At which thickness of a hydrogen-capped film with (111) faces does the ionisation energy of C (diamond) reach 3.45 eV, within 0.02 eV? This is answered by calculations with PBE in GPAW 26.7.0. The setting can take only the values 6.2, 10.3, 14.4 and 18.6 Å, and each run uses one of these.

The first run, at 14.4 Å, gives 3.50 eV.

This is too high. One run does not show which direction to take, so a second run is made at 6.2 Å, giving 3.84 eV.

The result moved in the wrong direction. A run at 18.6 Å, on the other side, gives 3.45 eV.

The target is reached within the tolerance after three runs, and the search ends here.

The following table gives the runs in the sequence in which they were carried out.

| thickness (Å) | ionisation energy (eV) |
|---|---|
| 14.4 | 3.50 |
| 6.2 | 3.84 |
| 18.6 | 3.45 |